This entry identifies which of 8 sheets that contain indium has an ionisation energy of 5.52 eV, within 0.08 eV. It calculates the ionisation energy for one candidate at a time with PBEsol+D3 in GPAW. The crystal structures come from an earlier relaxation with a different method, PBE+D3(BJ). Earlier calculations provide the band gap of every candidate. The table shows these values.

```
candidate	form	band gap (eV)
In2SeS	2 layers	1.07
InBiSe3	2 layers	0.50
InBr3	single layer	2.88
InSe	3 layers	1.29
InClO	2 layers	2.48
In2PBr	single layer	0.25
InTe	3 layers	0.68
GaInSe2	4 layers	0.61
```

Earlier results for sheets that contain indium show that those with a larger band gap mostly have a higher ionisation energy. This guides the choice of candidates.

The first candidate is In2SeS. Its ionisation energy is 5.98 eV. That is too high, so the next candidate has a smaller band gap: GaInSe2, with a band gap of 0.61 eV. It gives 5.46 eV. This matches the target of 5.52 eV, and the search ends after two runs.